At which biaxial strain in the (0001) plane would the Fermi velocity of HfMoN2 (P-6m2) come to 4.87 ×10⁵ m/s, within 0.08 ×10⁵ m/s? We answered this with PBE runs in Elk. The available runs covered -4.5, -3, -1.5 and 0 % and no other settings.

The search began at 0 %, with a result of 4.43 ×10⁵ m/s.

Because the first run, at an extreme setting, already gave a value that was too low, the search could only move in one direction. -3 % came next and gave 4.64 ×10⁵ m/s.

Moving further in the same direction, we ran at -4.5 % and obtained 5.04 ×10⁵ m/s.

The search ended without a match. -4.5 % and -3 % were adjacent settings whose results bracketed 4.87 ×10⁵ m/s, yet both fell outside the tolerance. -4.5 % came closest with 5.04 ×10⁵ m/s. Linear interpolation put the target at roughly -3.9 %.